Using the strain along [0001] under uniaxial stress to reach a given transverse strain for MgCdSeS (R3m)

The task is to find the strain along [0001] under uniaxial stress at which MgCdSeS (R3m) has a transverse strain of −0.67 %, within 0.07 %. The calculations are carried out with PBEsol in VASP 6.6.1. Calculations are possible at -2.4, -1.2, +1.2 and +2.4 %, but not at any setting in between.

We start at −2.4 %, which gives 0.74 %. The value so far is too high. Since a crystal that is stretched in one direction usually shrinks across it, the next setting should be −1.2 %, which gives 0.37 %.

A straight line through the last two runs reaches the target at about +2.2 %. The nearest available setting is +2.4 %, which gives −0.71 %. That is within the tolerance, so the search finishes after three runs.